Tuning the density of NaGdO2 (I4_1/amd) through the biaxial strain in the (001) plane

To find the biaxial strain in the (001) plane at which NaGdO2 (I4_1/amd) attains a density of 5.92 g/cm³, within 0.01 g/cm³, we performed a series of PET-OMat-S calculations with UPET. Since runs are possible only at 0, +1, +2 and +3 %, the answer is restricted to these values.

The first calculation, at +1 %, gives 6.03 g/cm³. It is known that stretching a crystal usually lowers its density. As the current result was too high, this pointed to +2 % as the next setting, and the run there gave 5.98 g/cm³. From a linear estimate through the previous two runs, the target should lie at about +3.2 %. The closest setting that can be used is +3 %, and it gives 5.92 g/cm³. The result is thus within the tolerance, and the search concluded after three runs in total.